Suppose we want the volume per atom of GeSnO2 (P4/nmm) to be 15.746 Å³, give or take 0.030 Å³. What biaxial strain in the (001) plane is needed? Calculations with r2SCAN+rVV10, using VASP, will tell us. We are limited to a fixed set of settings here, namely -0.8, 0, +0.8 and +1.6 %, so no other values can be chosen.

We begin at 0 %, which gives 15.377 Å³. So far the value is too low. Since stretching a crystal usually gives it more volume, the next setting to try is +0.8 %, which gives 15.562 Å³. A straight line through the last two runs reaches the target at about +1.60 %. The nearest setting available is +1.6 %, which gives 15.738 Å³. This lies within the tolerance, so the search is finished after three runs.